This section describes a search among 8 crystals that contain tin for a maximum zone-centre phonon frequency without LO shift of 331.23 cm⁻¹, within a tolerance of 20.00 cm⁻¹. Each candidate was calculated in turn with optB88-vdW as implemented in SIESTA 5.4.2. The table below gives the bulk modulus for each candidate, as obtained in earlier calculations.

```
candidate	structure	bulk modulus (GPa)
SnPb3O	Pm-3m	53
PtSnS4	C2/m	40
Ge3SnS4	Pm	25
LiMgAgSn	F-43m	54
Rb2Sn2O5	P4/mmm	73
ZrSnS4	Imma	41
Mg2Sn	antifluorite	41
Mg4SiSnO8	F-43m	149
```

Earlier results for crystals that contain tin show that those with a higher bulk modulus mostly have a higher maximum zone-centre phonon frequency without LO shift. We use this to guide the choice of candidates.

We started with Ge3SnS4, which gives 301.22 cm⁻¹. Since the result is too low, we moved to a higher bulk modulus and calculated PtSnS4 (40 GPa), obtaining 318.44 cm⁻¹. With this result, the crystal is identified after two runs.